This entry looks for an ionisation energy of 5.154 eV, to within 0.100 eV, among 11 films that contain aluminium, calculating one candidate at a time with PBE in CP2K. Relaxation of the structures was done separately, with PBEsol, ahead of these runs. The table below collects the band gap of each candidate, known from previous calculations.

```
candidate            crystal structure                    film  band gap (eV)
ScAlP2(11-20)                     P3m1                   8.0 Å          1.408
AlGa4As5(100)                      I-4                  13.5 Å          0.998
AlBN2(11-20)                      P3m1                   4.3 Å          1.842
AlF3(10-10)                       R-3c                   5.7 Å          5.973
Sc5Al3Ga2N10(11-20)                  –  8 Å, Ga at the surface          0.583
AlSb(110)                  zinc blende                   4.4 Å          1.389
AlIn2Cu3O6(100)                   C2/m                  15.2 Å          0.384
AlGaO3(11-20)                      R3c                   4.9 Å          2.049
SrCaAl4Si4(11-20)                    –  8 Å, Sr at the surface          0.355
Al4InAs3P2(11-20)                  R3m                   8.0 Å          1.213
AlInCu2O4(11-20)                  R-3m                   6.1 Å          0.259
```

Earlier results for films that contain aluminium show that those with a larger band gap mostly have a higher ionisation energy. This guides the choice among the candidates. The search starts with AlF3(10-10), whose ionisation energy comes out at 9.948 eV. Above target, so the next pick is ScAlP2(11-20), whose band gap, 1.408 eV, is smaller. Result: 5.160 eV. ScAlP2(11-20) meets the target with 5.160 eV, after two runs.